## Finding a crystal with a given band gap among crystals of three elements

Target band gap 4.1 eV, tolerance 0.1 eV, among 11 crystals of three elements. Calculations one candidate at a time, HSE06@PBE in GPAW 26.7.0. All structures had been relaxed with r2SCAN prior to the calculations.

Listed below, the mean atomic mass of every candidate, known beforehand.

```json
[
  {"candidate": "ZnCd3Se4 (Pm)", "mean atomic mass (u)": 89.8},
  {"candidate": "Re2MoSe4 (P1)", "mean atomic mass (u)": 112.0},
  {"candidate": "Zn2TeSe (P-4m2)", "mean atomic mass (u)": 84.3},
  {"candidate": "Sr2ZnAs2 (I4/mmm)", "mean atomic mass (u)": 78.1},
  {"candidate": "CaGa2Te4 (Cccm)", "mean atomic mass (u)": 98.6},
  {"candidate": "Hf3Si3N8 (R3)", "mean atomic mass (u)": 52.3},
  {"candidate": "MgCdO2 (P4/mmm)", "mean atomic mass (u)": 42.2},
  {"candidate": "LiNbO2 (P6_3/mmc)", "mean atomic mass (u)": 33.0},
  {"candidate": "NaNbO3 (R-3)", "mean atomic mass (u)": 32.8},
  {"candidate": "ZnCdTe2 (P-4m2)", "mean atomic mass (u)": 108.2},
  {"candidate": "Ag3SCl (R3)", "mean atomic mass (u)": 78.2}
]
```

Among crystals of three elements, those with a higher mean atomic mass have mostly had a smaller band gap in earlier results. The choice follows this trend.

First run on Ag3SCl: 1.6 eV. A lower mean atomic mass should raise the result. Candidate NaNbO3 (32.8 u) gives 6.1 eV. Linear estimate from the last two results: mean atomic mass about 53.0 u. Closest remaining candidate Hf3Si3N8 (52.3 u) gives 4.0 eV. This crystal meets the target within tolerance, found after three runs. End of search.